# Finding the pressure that gives MoTe4Br (P-1) a set band gap

The task: find the pressure that gives MoTe4Br (P-1) a band gap of 0.806 eV, within 0.010 eV. We calculate with r2SCAN+D3(BJ) in VASP. We restrict the search to the settings we can compute, which are 0, 1, 2 and 4 GPa.

We begin with 0 GPa. This gives 0.965 eV.

The first run used a setting at one end of the range and gave a value that is too high. Only settings on one side remain. The next run therefore uses 2 GPa, which gives 0.808 eV. The result is within the tolerance, so no further run is needed.